Among 11 crystals of three elements, we look for one whose effective electron mass is 0.47 mₑ, allowing 0.03 mₑ. Each candidate's effective electron mass is calculated in turn using WC in Quantum ESPRESSO. All structures had been relaxed with PBE before the properties were calculated with a different method.

We begin from the band gaps obtained in earlier calculations, shown for each candidate in the table that follows.

```
candidate,band gap (eV)
ZrHf3O8 (C222),4.236
YGaO3 (R-3c),3.618
ZrTi3O8 (C222),2.225
ZrGe3O8 (C222),2.205
TlReS4 (I4_1/amd),0.767
YAlO3 (R-3c),5.003
Al4SbP3 (Amm2),0.338
LaScO3 (P3m1),3.450
CrInO3 (R3c),0.704
Ge5SnN8 (F-43m),1.296
CdPbTe2 (P3m1),0.425
```

Among crystals of three elements, a larger band gap has mostly gone together with a larger effective electron mass in earlier results. This trend, which we apply only within crystals of three elements, guides our choice.

ZrHf3O8 is calculated first, and its effective electron mass is 0.64 mₑ. The value is too high. A smaller band gap should help, so we take YGaO3, whose band gap is 3.618 eV, and obtain 0.48 mₑ. This crystal satisfies the target of 0.47 mₑ, which ends the search.